We want the mean nearest-neighbour distance of NbMo3 (Cmmm) to come to 2.714 Å, within 0.001 Å, and ask which strain along [010] under uniaxial stress achieves this. The answer comes from r2SCAN calculations in GPAW 26.7.0. The choice is restricted to -2, -1, 0, +1 and +2 %, since these are the only settings at which a run can be made.

Starting at 0 %, we find 2.723 Å. This is too high, and a single run does not tell us which way to go. A second run at −2 % gives 2.729 Å.

The last two points, joined by a straight line, reach the target at about +3.0 %. At +2 %, the nearest setting, the result is 2.715 Å. That is close enough to the target of 2.714 Å, so we stop.

Here are all the runs from this section, arranged in the order in which they were performed.

```json
[
  {"strain (%)": 0, "mean nearest-neighbour distance (Å)": 2.723},
  {"strain (%)": -2, "mean nearest-neighbour distance (Å)": 2.729},
  {"strain (%)": 2, "mean nearest-neighbour distance (Å)": 2.715}
]
```